The question here is at which share of S replaced by P the density of states near the Fermi level of LaS (rock salt) comes within 0.020 states/eV per atom of 0.496 states/eV per atom. I answered it with PBEsol calculations in VASP. My runs can be set up at 0, 25, 50 and 75 % and nowhere else.

My first run was at 75 %, and the result is 0.254 states/eV per atom. The first run was at an extreme setting and gave a value that was too low. Only settings on one side of it remain, so I continued with 25 %, which gives 0.443 states/eV per atom. The linear estimate from the last two runs is about 11 %. I used 0 %, the nearest setting available, and it gives 0.526 states/eV per atom. The search ends here without a match. 0 % and 25 % are neighbours among the available settings, and 0.496 states/eV per atom lies between their results. Neither result is within the tolerance. Of the two, 0 % comes closest with 0.526 states/eV per atom. A linear interpolation places the target at about 9 %.